## Finding the strain along [111] under uniaxial stress that gives ZnAg (CsCl type) a chosen density

We want the density of ZnAg (CsCl type) to come to 9.180 g/cm³, give or take 0.010 g/cm³, by changing the strain along [111] under uniaxial stress. Each run is a calculation with r2SCAN in VASP. Only the following settings are available for runs: -1, 0, +1 and +2 %.

At +2 %, the starting point, the result is 9.149 g/cm³. Here stretching a crystal usually lowers its density. With the value so far too low, that places the next run at 0 %, and the result there is 9.252 g/cm³. The linear estimate from the last two runs is about +1.4 %. The nearest setting we can use is +1 %, and it yields 9.201 g/cm³. The available settings +1 % and +2 % are neighbours, and the target of 9.180 g/cm³ lies between their results, yet neither result is within the tolerance. The closest of the two is +1 %, with 9.201 g/cm³. A straight line between the two results reaches the target at about +1.4 %.